# Screening crystals of space group P31m that contain sulfur for a given density

Which of 8 crystals of space group P31m that contain sulfur has a density of 3.934 g/cm³, within 0.050 g/cm³? To answer this, the density is computed with MACE-MPA-0+D3(BJ), using MACE, for one candidate at a time. The following table gives the known mean atomic mass of every candidate.

<table>
<tr><th>candidate</th><th>mean atomic mass (u)</th></tr>
<tr><td>Ga9In3Te2SeS9</td><td>66</td></tr>
<tr><td>AlGa9In2Se3S9</td><td>59</td></tr>
<tr><td>Ga3In9Te2Se9S</td><td>93</td></tr>
<tr><td>Ga3In9TeSe9S2</td><td>89</td></tr>
<tr><td>Hf3Se5S</td><td>107</td></tr>
<tr><td>Ga9In3TeSe2S9</td><td>64</td></tr>
<tr><td>Al4TeSe2S</td><td>53</td></tr>
<tr><td>Al2Ga9InSe3S9</td><td>55</td></tr>
</table>

Earlier results for crystals of space group P31m that contain sulfur show that those with a higher mean atomic mass mostly have a higher density. This guides the choice of candidates. The first calculation is made for Ga3In9Te2Se9S and yields 5.303 g/cm³. This is too high, so the next candidate should have a lower mean atomic mass: Ga9In3Te2SeS9, with 66 u. It gives 4.431 g/cm³. Since the result is above the target, a crystal with a lower mean atomic mass is chosen next. This is Al2Ga9InSe3S9, whose mean atomic mass is 55 u, and its result is 3.929 g/cm³. That result is within the tolerance, so this is the crystal that was sought.